Target: a maximum atomic spin moment of 0.315 μB for ReMo3Se4S4 (P3m1), within 0.005 μB, to be reached by adjusting the biaxial strain in the (0001) plane. Runs use vdW-DF2 in SIESTA 5.4.2. The crystal structures had been relaxed with PBE+D3(BJ) before these calculations. Calculations are available at -2.25, -1.5, -0.75 and 0 % and at no other settings.

At 0 % the result is 0.340 μB. Since the first run was at the end of the range and already came out too high, the search can move in one direction only. −1.5 % gives 0.304 μB.

Drawing a straight line through the last two results puts the target near −1.04 %. Next run at −0.75 %, the nearest available, gives 0.330 μB. The target of 0.315 μB is bracketed by −1.5 % and −0.75 %, adjacent settings whose results both fall outside the tolerance. The nearer one is −1.5 % (0.304 μB). By straight-line interpolation the target would be reached at about −1.18 %.

All runs above, in order of execution:

```
strain (%)  max. spin moment of an atom (μB)
0                                      0.340
−1.5                                   0.304
−0.75                                  0.330
```